The aim is to find the strain along [1-100] under uniaxial stress that brings the Debye temperature of ZnSiN2 (R-3m) to 725.0 K, within 2.0 K. This is done by a sequence of calculations with PBEsol in Quantum ESPRESSO. The settings open to calculation are restricted to -3, -1.5, 0, +1.5 and +3 %.

The search is begun at 0 %, where 752.5 K is obtained. This exceeds the target, but one run alone does not reveal how the value responds to the setting. A second run at -1.5 % gives 761.7 K.

A straight line drawn through the last two points meets the target at about +4.5 %. The next run is carried out at the nearest available setting, +3 %, with the result 726.0 K. With this result the target of 725.0 K is reached within the tolerance, and the search is ended.